The question was which of 9 crystals that contain aluminium had a band gap of 4.464 eV, within 0.080 eV. The band gap was calculated for one candidate at a time with r2SCAN+D3(BJ) in VASP. The crystal structures had been relaxed with PBE before these calculations were made.

The following table lists the known mean atomic mass of each candidate.

```
candidate   structure  mean atomic mass (u)
Al3InSb2P2         Pm                 62.65
Al2TeC            R3m                 48.39
AlGaO3            R-3                 28.94
Al2Ga3InN6         Cm                 38.50
AlInSbP          P3m1                 73.63
InAlN2         P4/mmm                 42.45
Al4GaP5           I-4                 33.25
Al2In3Sb5       I-4m2                100.72
AlGaSbN          Pmm2                 58.12
```

Earlier results for crystals that contain aluminium showed that those with a higher mean atomic mass mostly had a smaller band gap, and this guided the choice of candidates. For the first candidate, Al2In3Sb5, the calculation gave a band gap of 0.525 eV. To bring the value up, the search moved to a lower mean atomic mass: Al2Ga3InN6, with 38.50 u, gave 2.101 eV. Since the result was too low, the next candidate was chosen with a lower mean atomic mass. This was AlGaO3 (28.94 u), which gave 4.481 eV. It was thus the crystal the search had aimed at, and no further candidates were examined.